The question considered here is the share of Ga replaced by Al at which Ga2O3 (R-3c) attains a lattice parameter c of 13.199 Å, with a tolerance of 0.020 Å. Calculations with PBEsol, carried out in VASP, are used to answer it. Calculations are available only at 0, 25, 50, 75 and 100 %.

A first calculation at 0 % yields 13.459 Å. A value that is too high at the very edge of the range leaves only one direction open. Accordingly, 50 % is tried next, with a result of 13.202 Å. This is within the tolerance of the target, and the search ends here.